## Locating a chosen electron affinity within films that contain phosphorus

To find which of 11 films that contain phosphorus has an electron affinity of 5.21 eV within 0.04 eV, I calculated the candidates one by one with LDA in VASP. Prior to these calculations, the crystal structures were relaxed with PBE.

The band gap of each candidate is known from earlier calculations and is listed below.

\begin{tabular}{lrrr}
\hline
candidate & crystal structure & film & band gap (eV) \\
\hline
B2PN(11-20) & R3m & 5.8 Å & 1.091 \\
Al2AsP(11-20) & R3m & 7.9 Å & 1.212 \\
B7P5N2(110) & – & 11 Å, N at the surface & 0.317 \\
Al2InP3(11-20) & P3m1 & 8.0 Å & 1.368 \\
BP(10-10) & wurtzite & 13.9 Å & 0.448 \\
AlGa2In2P5(11-20) & R3m & 8.0 Å & 1.293 \\
AlGa4P5(100) & I-4m2 & 7.8 Å & 1.192 \\
InP(110) & zinc blende & 10.5 Å & 0.905 \\
Pb2PF(11-20) & R-3m & 8.3 Å & 0.316 \\
GaP(110) & zinc blende & 3.9 Å & 1.786 \\
B7As2P5(110) & – & 11 Å, As at the surface & 0.250 \\
\hline
\end{tabular}

Among films that contain phosphorus, a larger band gap has mostly gone with a smaller electron affinity in earlier results, and I chose candidates accordingly.

For the first candidate, B2PN(11-20), the calculation gives 4.49 eV.

Because this is too low, I picked B7As2P5(110) next, with a smaller band gap (0.250 eV). The calculation yields 5.22 eV.

With this result, the crystal meets the target value 5.21 eV, and no further candidates were needed.